What we want is the biaxial strain in the (110) plane at which BaTiO3 (P4mm) has an electronic permittivity of 6.723, give or take 0.020. To find it, we run SOGGA calculations in VASP. Here the choice is fixed in advance: a run is possible at -2.4, -1.6, -0.8 and 0 % and at no other setting.

The first run, at 0 %, gives 6.398. Because the first run used an extreme setting and undershot, every remaining candidate lies on the same side. Next up is -0.8 %, and it comes out at 6.488. If the change were linear, the target would be at about -2.89 %. Nearest to that is -2.4 %, and the run there gives 6.723. Close enough to 6.723, and the search ends after three runs.